Which of 15 crystals that contain sulfur has an elastic constant C44 of 42.97 GPa, within 2.00 GPa? To find out, we calculate the elastic constant C44 with MACE-MPA-0 in MACE, one candidate at a time. Previous calculations provide a starting point: the volume per atom of each candidate, shown here.

| candidate | structure | volume per atom (Å³) |
|---|---|---|
| Sn2Te3S | R-3m | 31.5 |
| RbOs2S6 | Fd-3m | 23.5 |
| InMo4S8 | F-43m | 19.0 |
| LiSbS2 | P3m1 | 26.6 |
| BaGeSO2 | P4/mmm | 16.9 |
| AlGaS3 | R-3 | 18.3 |
| Sr2TiMoS6 | I4/m | 21.6 |
| ThS | rock salt | 23.4 |
| Zn5CdSe4S2 | R3 | 23.5 |
| Cu2SiGeAs2S2 | R3m | 20.1 |
| LiYSO | P3m1 | 18.1 |
| CdHg4TeS4 | R3m | 28.8 |
| Cd4HgSe2S3 | R3m | 28.0 |
| Zn2HgS3 | P3m1 | 22.3 |
| ZrMoCS | P-6m2 | 14.0 |

Previous results give us a rule of thumb for crystals that contain sulfur. When their volume per atom is larger, their elastic constant C44 is mostly lower, and this guides the choice.

Our first calculation, for LiSbS2, gives 11.48 GPa.

The result is below the target, so we turn to a crystal with a smaller volume per atom, namely BaGeSO2 (16.9 Å³), which gives 44.37 GPa.

That matches the target of 42.97 GPa, so this crystal is the one the search was after.